# Picking a crystal by band gap from crystals that contain germanium

I look among 11 crystals that contain germanium for one with a band gap of 1.811 eV, to within 0.070 eV. Each candidate is calculated in turn with r2SCAN in the unnamed code. For all candidates the mean atomic mass is known beforehand, as listed here:

\begin{tabular}{lrr}
\hline
candidate & structure & mean atomic mass (u) \\
\hline
WGeC2 & R3m & 70 \\
Ge2Sn3O10 & Cmmm & 44 \\
MgGeAsN & P3m1 & 46 \\
Sr3GeSe & P3m1 & 83 \\
Si4Ge3Sn4C5 & Pm & 54 \\
TaGeC2 & P3m1 & 69 \\
ZrHfSiGeO8 & Pmmm & 42 \\
Sc2Zn4FeGe2 & I4/mmm & 61 \\
GeSnO2 & P4mm & 56 \\
Zn2Cd2GePbO8 & Pmm2 & 55 \\
HfTiSi3Ge & C2 & 64 \\
\hline
\end{tabular}

My choice follows earlier results for crystals that contain germanium, in which a higher mean atomic mass mostly came with a smaller band gap.

First candidate: ZrHfSiGeO8. Its band gap comes out as 2.215 eV.

Above target, so I go to MgGeAsN, with a higher mean atomic mass of 46 u, and get 1.308 eV.

Linear estimate: a mean atomic mass of about 44 u. Among the remaining crystals Ge2Sn3O10 comes closest at 44 u. It gives 1.821 eV.

It matches 1.811 eV within the tolerance, so this is the crystal I wanted.